# Screening crystals with the rock-salt structure for a target minimum direct gap

Aim: find which of 11 crystals with the rock-salt structure has a minimum direct gap of 1.9 eV, within 0.1 eV. The minimum direct gap is calculated with PBE+SOC in Elk 10.4.9, one candidate at a time. The crystal structures were relaxed beforehand with PBEsol, a different method.

The candidates, with their known mean atomic mass:

```
candidate  mean atomic mass (u)
AgCl                       71.7
SrTe                      107.6
MgO                        20.2
RbH                        43.2
MgSe                       51.6
CdS                        72.2
SrO                        51.8
BaSe                      108.2
RbCl                       60.5
AlN                        20.5
SnTe                      123.2
```

Among crystals with the rock-salt structure, a higher mean atomic mass mostly goes with a smaller minimum direct gap, according to earlier results. We use this to choose the next candidate. First candidate: AlN. Its minimum direct gap comes out at 5.7 eV. The result is too high. Next is a crystal with a higher mean atomic mass: SrTe, with 107.6 u. It gives 2.2 eV. A straight line through the last two results puts the target at a mean atomic mass of about 115.1 u. Of the candidates left, BaSe comes nearest with 108.2 u, and it gives 2.0 eV. The result is within the tolerance. This crystal is the answer. The search took three runs.